Crystals of space group C2/m: a search by shear modulus

Which of 11 crystals of space group C2/m has a shear modulus of 58.87 GPa, within 3.00 GPa? The shear modulus is calculated for one candidate at a time, with SevenNet-0 in SevenNet.

The table below gives the volume per atom for each candidate. The values come from earlier calculations.

| candidate | volume per atom (Å³) |
|---|---|
| LuNiAg2O4 | 14.056 |
| Ta8Nb2B5 | 14.968 |
| SiGeSn2O8 | 10.684 |
| Ti3CrN4 | 9.381 |
| LaGdCu2O4 | 17.306 |
| MnFe2CoNi8 | 11.121 |
| Hf6C5 | 13.771 |
| HfTi2Nb3N6 | 10.738 |
| Ti5SnP6 | 16.358 |
| W2MoSi6 | 13.679 |
| Y4NbBi2SbS14 | 24.486 |

Earlier results for crystals of space group C2/m help here. In these, the shear modulus is mostly lower when the volume per atom is larger. First candidate: Y4NbBi2SbS14. Result: 20.16 GPa. Too low. Next is Ti5SnP6, whose volume per atom is smaller (16.358 Å³). The result is 46.98 GPa. From the last two results, a straight line points to a volume per atom near 12.755 Å³. W2MoSi6 is nearest among the rest, at 13.679 Å³. It gives 61.65 GPa. This crystal fits. The search stops here.